**Finding the pressure that gives HgPbSe2 (R-3m) the wanted density**

The question addressed here is at which pressure the density of HgPbSe2 (R-3m) reaches 9.29 g/cm³, within 0.08 g/cm³, and calculations with VASP 6.6.1 at the PBE level are used to answer it. Calculations are available only at 0, 1.5, 3 and 6 GPa, so the answer has to be drawn from these settings.

A calculation at 0 GPa provides the starting value of 8.66 g/cm³.

The result so far was too low, and since pressure raises the density, the next run used 3 GPa, which gave 9.13 g/cm³.

Since the change so far is in the right sense but too small, the calculation is repeated further along at 6 GPa and yields 9.52 g/cm³.

The target of 9.29 g/cm³ falls between the results for 3 GPa and 6 GPa, two neighbouring settings, and since neither is within the tolerance, the search concluded without a match. The closest result is that of 3 GPa, at 9.13 g/cm³, while a straight line between the two points meets the target at about 4.2 GPa.